Calculations with PET-OMat-S in UPET determine which biaxial strain in the (0001) plane brings the in-plane stress of Ag (hcp) to -0.764 GPa, within 0.200 GPa. Runs are possible only at the following settings: -1.5, -0.75, +0.75 and +1.5 %.

The first run, at -1.5 %, gives -2.288 GPa. With the result too low, the search turns to the side indicated by physics: more stretching needs more tensile stress. Accordingly, +0.75 % is run next and returns 1.015 GPa. Fitting a straight line to the last two results puts the target near -0.46 %. The run is made at -0.75 %, the nearest available setting, and gives -0.829 GPa. This meets the target of -0.764 GPa within the tolerance, and the search is complete after three runs.